This entry searches 14 single layers that contain bromine for an electron affinity of 4.87 eV, allowing a deviation of 0.10 eV. Each candidate is calculated separately with r2SCAN in VASP 6.6.1. Previous calculations have established the band gap of all candidates. The values are collected in the table that follows.

| candidate | band gap (eV) |
|---|---|
| Mg2Br3Cl | 4.29 |
| CdGeBr6 | 1.92 |
| TlBr | 3.55 |
| BiBrO | 2.85 |
| HgGeBr6 | 1.80 |
| InBr3 | 3.56 |
| ZnCoBr4 | 1.55 |
| Zn3NiBr8 | 2.04 |
| NiBr2 | 1.78 |
| ZnGeBr6 | 1.89 |
| GeBr2 | 2.66 |
| CrGaBr6 | 2.31 |
| TaIBrO | 1.28 |
| CdPb2Br6 | 3.48 |

Within single layers that contain bromine, earlier calculations show that a smaller electron affinity mostly accompanies a larger band gap. Candidates are chosen with this in mind.

CdPb2Br6 is calculated first and gives 3.73 eV. Since the value is too low, CrGaBr6 is calculated next, its band gap (2.31 eV) being smaller. The result is 4.86 eV. Its value lies within the tolerance, and this crystal is accordingly the one that was sought. The search required two runs.